Among 12 crystals of space group C2/m, a crystal is sought whose effective hole mass is 0.66 mₑ, within 0.05 mₑ. Each candidate is calculated in turn with PBE+D3(BJ), using VASP.

For each candidate, previous calculations provide the minimum direct gap, as shown below.

```
candidate  minimum direct gap (eV)
WMoTeSe3                      1.01
AlAuCl4                       1.83
AlCuI4                        0.70
GaIn2Se3                      1.04
PSeS                          0.60
WMoS4                         1.55
HfSn4S10                      1.05
Ga3Te2Se                      0.77
NiPS3                         0.72
Zr2Hf3S10                     0.92
MgCdCl4                       4.07
GaAgCl4                       2.02
```

For crystals of space group C2/m, previous results indicate that the effective hole mass is mostly larger where the minimum direct gap is larger. Candidates are chosen accordingly. For the first candidate, MgCdCl4, the effective hole mass is found to be 1.50 mₑ. The value lies above the target. The next candidate has a smaller minimum direct gap: GaAgCl4, at 2.02 eV, which gives 1.50 mₑ. The result exceeds the target, so the search turns to a smaller minimum direct gap. With Ga3Te2Se, whose minimum direct gap is 0.77 eV, the value is 0.31 mₑ. The last two results, joined by a straight line, point to a minimum direct gap near 1.14 eV. The closest remaining candidate, HfSn4S10 (1.05 eV), gives 0.51 mₑ. Since the result is too low, WMoS4 is chosen next for its larger minimum direct gap of 1.55 eV. The result is 0.68 mₑ. This lies within the tolerance of the target, and the crystal is the one looked for. The search ends after five runs.